Calculations with PBE in SIESTA determine at which biaxial strain in the (100) plane the density of ScCrMo2 (P2/m) comes to 7.72 g/cm³ within 0.01 g/cm³. The available settings are limited to -2, -1, 0, +1 and +2 %.

The first run, at −1 %, gives 7.66 g/cm³.

The current value is too low. Since stretching a crystal usually lowers its density, the next run uses −2 % and gives 7.72 g/cm³. The result meets the target of 7.72 g/cm³ within the tolerance, so the search stops after two runs.